Goal: a bulk modulus of 45 GPa, within 4 GPa, among 10 crystals of space group Cm. Candidates are run singly with MACE-MPA-0+D3(BJ) in MACE.

The table lists the volume per atom of every candidate, taken from earlier calculations.

| candidate | volume per atom (Å³) |
|---|---|
| Al6GaP7 | 20.162 |
| BiSb3Te3Se3 | 29.423 |
| ScAlGaInO6 | 11.818 |
| HfSnSe2S2 | 23.445 |
| Ga2InSb2As | 28.597 |
| Mg2Zn3CdO6 | 12.693 |
| Hf2SeS3 | 22.147 |
| La4C4S3O | 21.036 |
| ZrHf2Se4S2 | 23.270 |
| HgCdSe2 | 29.338 |

In earlier results for crystals of space group Cm, the volume per atom and the bulk modulus mostly move in opposite directions. A candidate with a larger volume per atom is therefore expected to have a lower bulk modulus.

Candidate one, Ga2InSb2As, yields 51 GPa. BiSb3Te3Se3 follows, chosen for its larger volume per atom of 29.423 Å³. Result: 33 GPa. The result is below target. Next is HgCdSe2, with a smaller volume per atom of 29.338 Å³, giving 43 GPa. This is close enough to 45 GPa. The crystal sought has been found after three runs.